Which thickness of a film with (010) faces gives HfTiN (Cmmm) a mean nearest-neighbour distance of 2.1182 Å, within 0.0002 Å? Calculations with MACE-MPA-0 in MACE will tell us. The runs available to us cover 3.7, 7.5, 11.2 and 15 Å, and nothing in between.

First we try 15 Å, which gives 2.1236 Å.

Look at where we started: an end of the range, and the value was already too high. Only one direction is left, so we go to 7.5 Å, which gives 2.1177 Å.

Somewhere between 7.5 Å and 15 Å the target must be crossed, so we take 11.2 Å and get 2.1183 Å.

Close enough to 2.1182 Å, and the search ends after three runs.

Now lining up the runs in the order they were made gives the following table.

<table>
<tr><th>thickness (Å)</th><th>mean nearest-neighbour distance (Å)</th></tr>
<tr><td>15</td><td>2.1236</td></tr>
<tr><td>7.5</td><td>2.1177</td></tr>
<tr><td>11.2</td><td>2.1183</td></tr>
</table>